The task is to find the strain along [111] under uniaxial stress at which Cs2SiF6 (Fm-3m) has a transverse strain of −0.449 %, to within 0.060 %. The calculations use r2SCAN+D3(BJ) in the unnamed code. For this question, results exist at -2, -1, +1 and +2 % only.

The first run, at +2 %, gives −0.655 %. The value so far is too low. Since a crystal that is stretched in one direction usually shrinks across it, the next setting to try is −1 %, which gives 0.347 %. Drawing a straight line through the last two points gives about +1.4 % for the target. The nearest setting we can use is +1 %. It gives −0.332 %. The target of −0.449 % lies between the results for +1 % and +2 %, which are neighbouring settings, but neither result is within the tolerance. The closer of the two is +1 %, at −0.332 %. A straight line between the two results reaches the target at about +1.4 %.